The question here is at which strain along [111] under uniaxial stress the uniaxial stress of GaPt3 (Cu3Au type) reaches −4.744 GPa, within 0.400 GPa. I answered it with PBEsol calculations in VASP. The set of possible settings is -1.5, -0.75, +0.75 and +1.5 %, and no others can be run.

The first run, at +0.75 %, gives 2.179 GPa.
So far the result is too high. Since more stretching needs more tensile stress, the next setting should be −1.5 %. The run with −1.5 % gives −4.534 GPa.
The search ends here. The setting −1.5 % gives −4.534 GPa, which meets the target.